Which of the 13 crystals of space group P-4m2 has a mean nearest-neighbour distance of 2.0787 Å, within 0.0200 Å, is found by calculating candidates in turn with RPBE in GPAW. The following table lists the mean atomic mass of the candidates, which is known beforehand.

```
candidate  mean atomic mass (u)
GaAlSb2                      85
In2SbAs                     107
Al2SbAs                      63
Si3C                         24
Si3Sn                        51
B2SbAs                       55
HgPbS2                      118
GaAlP2                       40
Ga2BiAs                     106
ZnBeS2                       35
AlInP2                       51
Ga2SbAs                      84
CdZnS2                       60
```

In earlier results for crystals of space group P-4m2, the mean atomic mass and the mean nearest-neighbour distance mostly rise together: a higher mean atomic mass, a larger mean nearest-neighbour distance. This trend guides the search among the candidates. The first candidate is Ga2BiAs. Its mean nearest-neighbour distance comes out at 2.6333 Å. Too high. Next is a crystal with a lower mean atomic mass, namely ZnBeS2 (35 u), which gives 2.2182 Å. Since the value exceeds the target, we move to a lower mean atomic mass and take Si3C, whose mean atomic mass is 24 u. The result is 2.0841 Å. The tolerance is met, and the search ends with this crystal.